Using SevenNet-l3i5 in SevenNet, I compute the density of one candidate after another among 15 crystals of space group P4/mmm until one is at 6.4 g/cm³ to within 0.2 g/cm³.

I list the known mean atomic mass of every candidate here:

| candidate | mean atomic mass (u) |
|---|---|
| AlNi2Cu | 51.98 |
| Zn4Te2SeS | 78.47 |
| ZrTiPb2O6 | 64.95 |
| NaLaHf2O6 | 61.49 |
| GeSnPb4 | 170.02 |
| NaAgO | 48.95 |
| AlCo2Mo | 60.20 |
| Co7W | 74.55 |
| Ba2CdHgO4 | 81.46 |
| KNb2BiO6 | 52.99 |
| HfCoPt6 | 175.99 |
| Ba2HfVO6 | 60.01 |
| CsHf2InO6 | 70.07 |
| Fe2CuPdN | 59.13 |
| NaCuO | 34.18 |

Earlier results for crystals of space group P4/mmm show that those with a higher mean atomic mass mostly have a higher density. I use this to choose the next candidate.

1. Candidate 1 is GeSnPb4. Result: 8.5 g/cm³.
2. That is too high, so next is a crystal with a lower mean atomic mass: Ba2CdHgO4, at 81.46 u. It gives 6.3 g/cm³.

This is within tolerance, so the search ends here after two runs.